Using r2SCAN+D3(BJ) in VASP 6.6.1, I searched for the number of layers that brings the effective electron mass of PtO2 (CdI2 type) to 1.094 mₑ, within 0.030 mₑ. The available settings are 1, 2, 3 and 4 layers. No runs are possible between or beyond these values.

I started at 4 layers, which gave 0.907 mₑ. My first run used a setting at one end of the available range, and its value was already too low. That left only the settings on one side, so I ran 3 layers next, which gave 0.964 mₑ. The last step went the right way but not far enough, so I went on to 2 layers. It gave 1.080 mₑ. Since this lies within the tolerance, no further runs were needed. The search took three runs in total.